Locating a specified density of states near the Fermi level among crystals that contain arsenic

One candidate at a time, PBE calculations in Quantum ESPRESSO give the density of states near the Fermi level of 15 crystals that contain arsenic, until one reaches 0.32 states/eV per atom within 0.03 states/eV per atom.

Earlier calculations give the mean nearest-neighbour distance of each candidate, listed below.

\begin{tabular}{lrr}
\hline
candidate & structure & mean nearest-neighbour distance (Å) \\
\hline
HgGeBiAs & R3m & 2.6711 \\
CaFeCoAs2 & I-4m2 & 2.4832 \\
AlGa2SbAs2N2 & P3m1 & 2.1121 \\
Al2AsP & R-3m & 2.5693 \\
Y2AlCo2As & P4mm & 2.5923 \\
In4SbAs2N & Pm & 2.4606 \\
MnCuAs & P4/nmm & 2.4653 \\
GaSbAs2 & P-4m2 & 2.6001 \\
BaFe2AsP & I4mm & 2.4613 \\
InAs & rock salt & 2.8735 \\
TiAs & zinc blende & 2.4948 \\
BAs & NiAs type & 2.3290 \\
LiFeAs & P4/nmm & 2.4641 \\
AlGa2BAs2N2 & P3m1 & 1.9455 \\
AlGaAsN & R3m & 2.0776 \\
\hline
\end{tabular}

Among crystals that contain arsenic, a larger mean nearest-neighbour distance mostly goes with a higher density of states near the Fermi level, according to earlier results. This guides the choice of candidates. The search starts with AlGa2SbAs2N2, which gives 0.20 states/eV per atom. Too low. The next candidate, BAs, has a larger mean nearest-neighbour distance of 2.3290 Å and gives 0.32 states/eV per atom. That is within the tolerance, which ends the search with this crystal.